# Locating the strain along [0001] under uniaxial stress that yields a desired minimum direct gap for ScInN2 (P-3m1)

Using VASP with PBE, we search for the strain along [0001] under uniaxial stress that brings the minimum direct gap of ScInN2 (P-3m1) to 1.16 eV within 0.02 eV. No setting other than -2.4, -1.2, 0, +1.2 and +2.4 % can be sampled.

The search begins at +2.4 %, with a result of 0.95 eV. The opening run at the edge of the range produced a value that is too low. With one side excluded, the search continues at +1.2 %, which yields 1.06 eV. The last two results, joined by a straight line, meet the target at roughly +0.1 %. At 0 %, the nearest setting, the calculation yields 1.16 eV. The search is complete after three runs, since this value matches the target within the tolerance.